The band gap of SiSe2 (Ibam) is to be brought to 2.695 eV, within 0.020 eV, by choosing the biaxial strain in the (001) plane. Each run is an HSE06@PBE calculation in GPAW. The geometries used here come from relaxations with r2SCAN+D3(BJ). Only -3, -1.5, 0, +1.5 and +3 % may be used as settings for the runs.

We start at -3 % and obtain 2.384 eV. Since the first run was already at an end of the range and came out too low, all remaining settings lie on one side. -1.5 % is next and gives 2.494 eV. A linear estimate from the last two runs puts the target near +1.2 %. We take the closest setting, +1.5 %, and obtain 2.699 eV. This is within the tolerance of the target, so the search ends here.